This search concerns SrTiO3 (cubic perovskite) and its volume per atom. The target is 11.940 Å³, with a tolerance of 0.020 Å³. The setting to vary is the pressure, and the runs use CHGNet 0.3.0 in the chgnet package. Calculations are available only at 0, 1.5, 3 and 4.5 GPa.

The search starts at 0 GPa. The result is 12.269 Å³.

The current value is too high. From physics, pressure lowers the volume per atom. The search therefore moves to 3 GPa. This run gives 12.041 Å³.

A straight line through the two latest runs suggests about 4.3 GPa. The run is made at 4.5 GPa, the closest available setting. It gives 11.941 Å³.

The result lies within the tolerance. The search took three runs in total.